In3Cu2Sn (Amm2): matching a target density by adjusting the pressure

We want to find the pressure that brings the density of In3Cu2Sn (Amm2) to 8.22 g/cm³, give or take 0.03 g/cm³, using PBEsol in VASP 6.6.1. Runs can be done at 0, 1.5, 3 and 4.5 GPa, but not at any setting in between or beyond.

Our starting point is 0 GPa, which gives 8.05 g/cm³. So far the value is too low. Since pressure raises the density, the next setting to try is 1.5 GPa, which gives 8.23 g/cm³. That falls close enough to 8.22 g/cm³, and the search is done. Exactly 8.22 g/cm³ would correspond to about 1.42 GPa, interpolating between the runs.